## Finding a crystal with a wanted minimum direct gap among crystals that contain boron

The question here is which of 16 crystals that contain boron has a minimum direct gap of 1.11 eV, within 0.09 eV. The minimum direct gap is calculated one candidate at a time with HSE06 in VASP 6.6.1. A separate method, PBE, was used to relax the crystal structures before these calculations were made.

The table below lists the known mean atomic mass for each of the candidates.

```
candidate   structure  mean atomic mass (u)
Al2InBN4           Pm                    29
B2PN            P-4m2                    17
YGa2B3N6         P3m1                    29
B3P2N            P3m1                    18
ScAlBN3          P3m1                    21
ScGa2BAs4          Pm                    62
AlGa2B2P5         R3m                    34
Ga3InB4O12        R32                    28
AlBAs2            R3m                    47
GaInBN3          P3m1                    40
YAl2BN4          P3m1                    26
InBN2            P3m1                    38
AlBSbAs          P3m1                    59
B2TeS2         I4_1md                    43
B4Sb3As         P-4m2                    60
InBSbP           P3m1                    70
```

For crystals that contain boron, previous calculations suggest that a higher mean atomic mass usually goes together with a smaller value of the minimum direct gap. The search made use of this trend.

1. For the first candidate, Al2InBN4, the calculated minimum direct gap is 3.41 eV.
2. Since the result is above the target, a crystal with a higher mean atomic mass is chosen next. This is InBSbP, whose mean atomic mass is 70 u, and it gives 1.11 eV.

This result is close enough to the target of 1.11 eV, so the search ends with this crystal after two runs.